Finding a match for a given maximum zone-centre phonon frequency without LO shift in crystals of two elements

This memo tracks a search over 11 crystals of two elements. Target maximum zone-centre phonon frequency without LO shift: 204.9 cm⁻¹, within 10.0 cm⁻¹. Runs use TPSS in VASP, one crystal at a time.

Earlier runs already give the volume per atom for all candidates. See the table.

| candidate | volume per atom (Å³) |
|---|---|
| CdTe (wurtzite) | 36.143 |
| Al2Pd (antifluorite) | 17.242 |
| NbMo3 (Cu3Au type) | 16.539 |
| BaSb2 (P6/mmm) | 36.068 |
| HfC (rock salt) | 12.491 |
| TiO2 (P4_2/mnm) | 10.611 |
| AlAs (wurtzite) | 23.246 |
| Al2Pt (antifluorite) | 17.315 |
| GaAs (zinc blende) | 23.313 |
| Mg2Si (antifluorite) | 21.394 |
| CeN (rock salt) | 15.946 |

Guide for the choice: among crystals of two elements, a larger volume per atom has mostly come with a lower maximum zone-centre phonon frequency without LO shift in earlier results. Al2Pd is calculated first and gives 278.6 cm⁻¹. The result is above target. We move to a larger volume per atom and pick Mg2Si (21.394 Å³). Result: 274.7 cm⁻¹. Too high. Next is a crystal with a larger volume per atom: GaAs, at 23.313 Å³. It gives 253.6 cm⁻¹. Too high. We choose BaSb2, with a larger volume per atom of 36.068 Å³. It gives 98.1 cm⁻¹. Summary after four runs: the wanted crystal should have a volume per atom from 23.313 Å³ to 36.068 Å³. This estimate comes from the results and the search rule. No remaining candidate fits the interval. The best result was 253.6 cm⁻¹, for GaAs.